Among 13 crystals that contain sulfur, one with a density of 4.36 g/cm³ within 0.10 g/cm³ is sought. MACE-MPA-0 calculations in MACE 0.3.16 treat one candidate at a time. For every candidate the mean atomic mass is available beforehand:

```
candidate,mean atomic mass (u)
NaVS2 (P-3m1),35
SnSO (P2_13),56
La3AgSiS7 (P6_3),65
Mg2ZnCdS4 (Cm),44
ZnCd3SeS3 (Amm2),72
GaAuS2 (R-3m),83
BaTi2PbS6 (P4/mmm),63
Mg7Se6S (Imm2),48
Sn4Se3S5 (Cm),73
Mg6CuS7 (R-3m),31
SrLi2Ta2S7 (I4/mmm),57
Si2CSO (Cc),23
CdZnS2 (P-4m2),60
```

Earlier results for crystals that contain sulfur show that those with a higher mean atomic mass mostly have a higher density. This trend guides the choice of candidates, and it applies only to crystals that contain sulfur.

The search begins with GaAuS2, whose density comes out at 6.61 g/cm³.

Above target, so a lower mean atomic mass is needed. Mg7Se6S, at 48 u, gives 3.02 g/cm³.

By linear estimate from the last two results, the target lies near a mean atomic mass of 61 u. The closest remaining candidate, CdZnS2 at 60 u, gives 4.36 g/cm³.

The search stops here, since this crystal meets the target. Total: three runs.